For PdTe2 (CdI2 type), the basal-plane product of resistivity and mean free path is to be brought to 12.867 ×10⁻¹⁶ Ω m², within 0.060 ×10⁻¹⁶ Ω m², by choice of biaxial strain in the (0001) plane. Each run is a calculation with PBEsol in the unnamed code. Only the following settings are available for calculation: -1, 0, +1 and +2 %.

Starting at +2 % gives 11.692 ×10⁻¹⁶ Ω m². The first run used a setting at one end of the range, and its value was too low. Only settings on one side remain, so the next run uses 0 %. It gives 12.068 ×10⁻¹⁶ Ω m². Right direction, too short a step. The next run, at -1 %, gives 12.831 ×10⁻¹⁶ Ω m². The result lies within the tolerance, and the search stops here, after three runs.